Among 12 crystals that contain calcium, I searched for one whose density equals 5.912 g/cm³ to within 0.200 g/cm³, using PET-OMat-S calculations in UPET 0.3.1, one candidate at a time. The following table lists the mean atomic mass of each candidate, which was known before the search.

```
candidate      structure  mean atomic mass (u)
CaRuPbBiO6         F-43m                  65.3
CaZrSi2As2          Imm2                  56.2
CaFe2As2          I4/mmm                  60.3
Ba2Ca2HgPd3O8     P4/mmm                  62.7
CaZn2O3             P3m1                  36.5
CaTiMn4Si4          C2/m                  42.0
Ca2ScMnBi4         P-4m2                 127.0
Ca3Ag3BiP2           P-6                  79.4
CaCdSeS             Pmm2                  65.9
Ca2LiMg          Heusler                  27.9
Ca3FeN3           P6_3/m                  31.2
CaZrPt6           P4/mmm                 162.7
```

Among crystals that contain calcium, a higher mean atomic mass has mostly gone with a higher density in earlier results, and I chose candidates accordingly.

The first candidate is CaZn2O3, whose density comes out as 4.287 g/cm³. The value is below the target. Moving to a higher mean atomic mass, I calculated CaZrSi2As2, whose mean atomic mass is 56.2 u, and found 4.468 g/cm³. Since the result falls short of the target, the next candidate has a higher mean atomic mass. I took CaCdSeS (65.9 u) and obtained 3.563 g/cm³. This does not follow the rule of thumb: CaCdSeS lies further from the target. The mean atomic mass alone therefore does not decide the result, and I continued. To raise the result, I turned to Ca3Ag3BiP2, which has a higher mean atomic mass of 79.4 u. Its result is 5.858 g/cm³. This crystal is therefore the one I was looking for.